Search over biaxial strain in the (001) plane for NbSbO4 (Pna2_1). Target electronic permittivity: 6.23 within 0.01. Each run is a PBEsol calculation in the unnamed plane-wave code. The available settings are -1, -0.5, 0, +0.5 and +1 %. No others can be run.

Run 1, at +0.5 %: 6.30.

Above target. With one point the trend is unknown, so −0.5 % is tried next. Result: 6.44.

The last two points on a straight line give about +1.00 % for the target. The run goes to +1 %, the nearest option, and gives 6.23.

The value is within the tolerance. The target was 6.23. Runs made: three runs.